Which biaxial strain in the (0001) plane gives Bi2Te3 (R-3m) a band gap of 0.30 eV, within 0.01 eV? Calculations with MS2 in VASP will tell us. These calculations start from structures relaxed earlier with another method, namely PBE+D3(BJ). Before guessing, remember that the setting can only be -1.5, -0.75, 0, +0.75 and +1.5 %, because those are the runs we are able to do.

At -1.5 %, the first calculation comes out at 0.34 eV.

Look at where we started: an end of the range, and the value was already too high. Only one direction is left, so we go to -0.75 %, which gives 0.30 eV. Here the result is inside the tolerance, and the search is done after two runs.